The question was at which share of Te replaced by As the distance to the site's neighbours of PdPtTe2 (R3m) would be 2.4539 Å, with a tolerance of 0.0020 Å. It was answered by runs with rev-vdW-DF2 in VASP 6.6.1. The runs were restricted to the following settings: 0, 7.14, 12.5 and 25 %.

At 12.5 %, the starting point, the result was 2.4611 Å. Because the value was too high and the direction of change was not yet known, 7.14 % was tried next, with a result of 2.4630 Å. The result had moved away from the target. A run on the opposite side, at 25 %, gave 2.4550 Å. This met the tolerance, and the search stopped after three runs.